At what biaxial strain in the (010) plane does the mean nearest-neighbour distance of Zn3SeS2 (Imm2) reach 2.3524 Å, within 0.0010 Å? Calculations with MACE-MPA-0 in MACE answer the question. The calculations could be run only at -3, -2, -1 and 0 %.

At 0 %, the first calculation yields 2.3783 Å. So far the value is too high. Physics tells us that stretching a crystal usually moves its atoms apart. That points the search toward -1 %. The run there gives 2.3712 Å.

By a linear estimate, the target lies near -3.6 %. The next run uses the closest setting, -3 %. It returns 2.3527 Å. The value falls within the tolerance. With three runs, the search is complete.